To find a crystal among 15 crystals that contain phosphorus whose density is 6.4 g/cm³, within 0.2 g/cm³, we run MACE-MPA-0 calculations in MACE 0.3.16 for one candidate at a time.

Below we list the mean atomic mass of all candidates, which is already known.

```
candidate           mean atomic mass (u)
GaIn3SbP3 (Amm2)                   78.61
CuSnP2 (I-42d)                     61.05
CaCu2P2 (I4/mmm)                   45.82
WP2 (Pa-3)                         81.93
Ga8As7P (Cm)                       69.58
Ga4AsP3 (Pmm2)                     55.84
Al2InP3 (Cm)                       43.62
AlGa2In3P6 (Cm)                    58.06
Ga5As3P2 (R3m)                     63.53
BaCdPF (P4/nmm)                    74.93
La2PO2 (I4/mmm)                    68.16
Hf2PC (R-3m)                       99.99
Al5SbAs2P2 (I-4m2)                 46.85
Ga3SbPN (Cm)                       62.65
In2SbP (R-3m)                      95.59
```

The choice is guided by a trend seen in earlier results for crystals that contain phosphorus: a higher mean atomic mass mostly comes with a higher density.

For Al2InP3, the first candidate, the result is 3.2 g/cm³. Being below the target, this points to a higher mean atomic mass, so we try Ga8As7P at 69.58 u. It yields 5.0 g/cm³. A linear estimate from the last two results suggests a mean atomic mass near 89.77 u. The closest remaining candidate is In2SbP, at 95.59 u, which yields 6.4 g/cm³. This crystal is the one we were looking for, found after three runs.